This search addresses the thickness of a film with (11-20) faces at which HfSiC2 (P3m1) attains a minimum direct gap of 1.22 eV (tolerance 0.04 eV), using VASP at the PBEsol level. Calculations were restricted to 5, 6.7, 8.4 and 10.1 Å.

The first run, at 8.4 Å, gives 1.36 eV. As this value lies above the target and the direction of change is not yet known, a second run is performed at 10.1 Å, giving 1.38 eV. The last step went in the wrong direction, so 6.7 Å, on the other side, is tried next, giving 1.24 eV. The target of 1.22 eV is thus met within the tolerance, and no further runs were required.

All runs described above are listed in the table below in the order in which they were performed.

```
thickness (Å)	minimum direct gap (eV)
8.4	1.36
10.1	1.38
6.7	1.24
```